At which pressure does the volume per atom of Zr3Ti5Si8 (Pmm2) come to 15.84 Å³, within 0.04 Å³? The search answers this with PBE calculations in VASP. Calculations are available only at 0, 2, 4 and 6 GPa.

The starting point is 0 GPa. There the value is 16.14 Å³. A result that is too high calls for a change of setting. The change is chosen because pressure lowers the volume per atom. 4 GPa is taken next. It yields 15.62 Å³. The straight line through the last two points gives 2.3 GPa. The nearest possible setting is 2 GPa. There the value is 15.87 Å³. The tolerance is met. The search took three runs in total.

Below, each run appears as one row. The rows follow the order in which the runs were made.

| pressure (GPa) | volume per atom (Å³) |
|---|---|
| 0 | 16.14 |
| 4 | 15.62 |
| 2 | 15.87 |